Dependence of the mean nearest-neighbour distance of BaSrHf2O6 (P4/mmm) on pressure

The question is which pressure gives BaSrHf2O6 (P4/mmm) a mean nearest-neighbour distance of 2.236 Å, allowing 0.002 Å. It is settled by PET-OMat-S calculations in UPET. Of all possible settings, only 0, 2.5, 5, 7.5 and 10 GPa are covered by calculations.

At 0 GPa, the starting point, the result is 2.248 Å.

The value so far is too high. Since pressure usually brings the atoms closer together, the next setting is 2.5 GPa, on the side this points to. It gives 2.236 Å. That result meets the target of 2.236 Å within the tolerance, so no further runs are needed.